Using PBEsol in GPAW 26.7.0, I went through 11 crystals of three elements one at a time to find one with a formation energy of -0.4891 eV/atom, allowing 0.0300 eV/atom.

Each candidate's mean atomic mass was known in advance and is given here.

| candidate | structure | mean atomic mass (u) |
|---|---|---|
| TaNb2C3 | P-3m1 | 67.13 |
| Au6GeSn | Pmm2 | 171.64 |
| NaFeS2 | P4_12_12 | 35.74 |
| HfV2Si6 | C222 | 49.88 |
| Cs3AuGe4 | Pmmn | 110.78 |
| Ti3VSi8 | C222 | 34.94 |
| In2SeS2 | Cc | 74.55 |
| ZrGeO4 | Pmn2_1 | 37.98 |
| Co2NiSi6 | Immm | 38.34 |
| BePt2Si | Heusler | 106.81 |
| Al2B3N5 | C2 | 15.64 |

For crystals of three elements, a higher mean atomic mass had mostly gone with a higher formation energy in earlier results. I chose candidates with that in mind.

The search began with Co2NiSi6, for which I got -0.5606 eV/atom. The result was below the target, so the next candidate needed a higher mean atomic mass. I chose HfV2Si6 (49.88 u), which gave -0.5373 eV/atom. A linear estimate from the previous two results put the target at a mean atomic mass near 73.75 u. Next was In2SeS2, whose mean atomic mass of 74.55 u was the closest left, and it came out at -0.5479 eV/atom. The step to In2SeS2 led away from the target, against expectation, so the mean atomic mass did not tell the whole story. The search continued. Since the value was too low, I went for BePt2Si, with a higher mean atomic mass of 106.81 u. It came out at -0.5098 eV/atom. With this crystal inside the tolerance, the search was complete after four runs.